This search covers 10 crystals of 5 elements. The target is a band gap of 0.616 eV, within 0.100 eV, calculated with PBEsol in GPAW 26.7.0 for one candidate at a time.

The following table lists the mean atomic mass of each candidate, which is already known.

```
candidate            mean atomic mass (u)
ZrHfTiSiO8 (I-4)                     39.5
ZrHfTiMoO8 (P2)                      45.1
KLaNbBiO6 (F-43m)                    57.6
BaCSNCl (P2_1/m)                     46.2
Y6AlGaCd2S14 (P3)                    54.3
Zn2Cd2Hg2Se3S3 (Pc)                  90.8
Sc2TaNbGe4O16 (C2)                   37.9
MnFe3CoNiPt2 (Pmm2)                  91.3
MgTiCdSnO6 (R3)                      39.9
Al4In8SbAsP10 (Cm)                   63.9
```

The choice is guided by earlier results for crystals of 5 elements: in these, a higher mean atomic mass mostly accompanies a smaller band gap.

1. For the first candidate, Y6AlGaCd2S14, the band gap is found to be 2.106 eV.
2. As the value is above the target, Al4In8SbAsP10 is tried next, having a higher mean atomic mass (63.9 u). It yields 0.664 eV.

This lies within the tolerance of the target, and the crystal is the one looked for. The search ends after two runs.